Of 10 crystals of two elements, one is sought whose minimum direct gap comes to 2.028 eV, within 0.200 eV. Each candidate is calculated in turn with HSE03 in VASP. All structures come from an earlier relaxation with rev-vdW-DF2.

Known values of the mean atomic mass for all candidates:

| candidate | structure | mean atomic mass (u) |
|---|---|---|
| GeSe | wurtzite | 75.80 |
| BAs | P-6m2 | 42.87 |
| BN | P6_3/mmc | 12.41 |
| ZnCl2 | R-3m | 45.43 |
| BN | Fmm2 | 12.41 |
| GeS | Pnma | 52.34 |
| BN | rock salt | 12.41 |
| BP | P-6m2 | 20.89 |
| BSb | P-6m2 | 66.28 |
| PbSe | rock salt | 143.09 |

For crystals of two elements, earlier results link a higher mean atomic mass to a smaller minimum direct gap in most cases. The choice of the next candidate follows this trend. For the first candidate, BN (Fmm2), the minimum direct gap comes out as 5.648 eV. The result is too high. A crystal with a higher mean atomic mass follows, BSb at 66.28 u, and gives 0.383 eV. Drawing a straight line through the last two results gives a mean atomic mass of about 49.45 u. GeS, with 52.34 u, lies nearest and yields 1.605 eV. A linear estimate from the last two results points to a mean atomic mass of about 47.51 u. The closest remaining candidate is ZnCl2, at 45.43 u, which gives 5.583 eV. After four runs, no crystal has been found. The results and the guiding rule place the mean atomic mass of the wanted crystal between 45.43 u and 52.34 u. None of the remaining candidates has a mean atomic mass in this interval. The nearest value, 1.605 eV, belongs to GeS.